Which pressure yields a minimum direct gap of 2.40 eV (within 0.01 eV) for KLaHfTiO6 (F-43m)? We answer with PBEsol calculations in VASP. Only 0, 3, 6, 9 and 12 GPa are available as settings for the runs.

At 9 GPa, the first calculation yields 2.46 eV. This exceeds the target, and one point cannot tell the direction. A second run at 12 GPa gives 2.48 eV.

A linear estimate puts the target at about 0.0 GPa. The closest available setting is 0 GPa, which yields 2.36 eV. A straight line through the last two runs reaches the target at about 4.0 GPa. The nearest available setting, 3 GPa, gives 2.40 eV. This matches the target 2.40 eV within the tolerance, so no further run is needed. The search uses four runs.